**The volume per atom of AlIn3N4 (Pc) as a function of the biaxial strain in the (001) plane**

At which biaxial strain in the (001) plane does the volume per atom of AlIn3N4 (Pc) reach 14.34 Å³, within 0.02 Å³? We answer this with PBEsol calculations in Quantum ESPRESSO. Runs are only possible at the following settings: -1, 0, +1 and +2 %.

Our first run is at −1 % and gives 13.84 Å³. So far the value is too low. Since stretching a crystal usually gives it more volume, the next run moves to the side that this points to, with +1 %, and gives 14.16 Å³. From a linear estimate based on the last two runs, the target lies at about +2.1 %. Running at +2 %, the nearest available setting, yields 14.33 Å³. This is close enough to the target of 14.34 Å³, within the tolerance, and the search ends after three runs.